At what biaxial strain in the (001) plane does NbH (I4/mmm) have an in-plane stress of -2.786 GPa, within 0.300 GPa? PBEsol runs in CP2K are used to find out. The available settings are -1.5, -0.75, +0.75 and +1.5 %, and nothing in between can be run.

A first calculation at +1.5 % returns 4.095 GPa. Current value: too high. It is known that more stretching needs more tensile stress. Accordingly, +0.75 % comes next and gives 1.930 GPa. Drawing a straight line through the last two results puts the target at about -0.88 %. The run at -0.75 %, the nearest setting, gives -1.809 GPa. The change helped but did not suffice. At -1.5 %, further along, the value is -2.846 GPa. This lies within the tolerance. Done in four runs.

Every run mentioned so far is collected in the following table, first to last.

| strain (%) | in-plane stress (GPa) |
|---|---|
| 1.5 | 4.095 |
| 0.75 | 1.930 |
| -0.75 | -1.809 |
| -1.5 | -2.846 |